Calculations with PBEsol in Quantum ESPRESSO are used to find the strain along a shortest lattice vector under uniaxial stress at which GaS (single layer) has a band gap of 2.609 eV, to within 0.005 eV. At settings other than -1.6, -0.8, 0, +0.8 and +1.6 %, no runs could be done.

The first run, at +0.8 %, gives 2.465 eV.

Because the value is too low and one run gives no direction, a second calculation is done at -0.8 %. The result is 2.608 eV. This is within the tolerance, so the search ended after two runs.